# Search among crystals of space group P3m1 for a given elastic constant C12

Target: an elastic constant C12 of 51 GPa, within 2 GPa. Candidates: 10 crystals of space group P3m1. Method: optB88-vdW in CP2K 2026.2, one candidate at a time.

For each candidate, the volume per atom is known from earlier calculations. The table shows these values.

| candidate | volume per atom (Å³) |
|---|---|
| BaTiS3 | 24.16 |
| AlInAsP | 25.00 |
| ZnPbTe2 | 38.19 |
| TiSeS | 20.98 |
| ZrSeS | 24.45 |
| Al2PN | 15.26 |
| AlGaInAs3 | 25.81 |
| SiSeS | 20.36 |
| YScAlN3 | 11.54 |
| HfSeS | 23.92 |

For crystals of space group P3m1, earlier results link the two properties. Those with a larger volume per atom mostly have a lower elastic constant C12. The next candidate is chosen on this basis.

The search begins with ZrSeS, which gives 27 GPa. This falls short. The next candidate, SiSeS, has a smaller volume per atom of 20.36 Å³. Its result is 42 GPa. A straight line through the last two results puts the target at a volume per atom of about 17.91 Å³. Among those left, Al2PN comes nearest (15.26 Å³). It gives 68 GPa. No crystal was found. The volume per atom of the wanted crystal is expected to lie between 15.26 Å³ and 20.36 Å³, given the results and the rule that guided the search. None of the remaining candidates falls there. The nearest value came from SiSeS: 42 GPa. The search used three runs in total.